Progress on finding the pressure that gives YZr3HfAlN2 (P3m1) the wanted lattice parameter c

Using PBEsol in VASP 6.6.1, we searched for the pressure that brings the lattice parameter c of YZr3HfAlN2 (P3m1) to 15.1160 Å, with a tolerance of 0.0300 Å. Our runs are restricted to 0, 5, 10 and 15 GPa, which means any answer must come from among these points.

The search opened with a run at 10 GPa, which gave 14.9421 Å.

Since pressure usually shortens the lattice parameters, and the value found so far was too low, the search shifted to 0 GPa, where the result was 15.3441 Å.

A straight line through the last two runs reaches the target at about 5.7 GPa. The nearest available setting is 5 GPa, and the run there gave 15.1283 Å.

This lies within the tolerance, so the search ended here after three runs.